Target for GeO2 (rutile): a transverse speed of sound of 4.647 km/s, within 0.060 km/s. I change the share of Ge replaced by Hf and calculate each setting with PBEsol in VASP. Runs are possible at 0, 25, 50 and 75 % and at no other setting.

Starting at 50 %, I get 3.596 km/s.

Too low. With a single point I cannot tell the direction, so I tried 75 % as well and got 3.469 km/s.

Further from the target than before. On the other side, 25 % gives 3.993 km/s.

Closer, but not there yet. Going further in the same direction, 0 % gives 4.644 km/s.

Close enough to 4.647 km/s. Search done.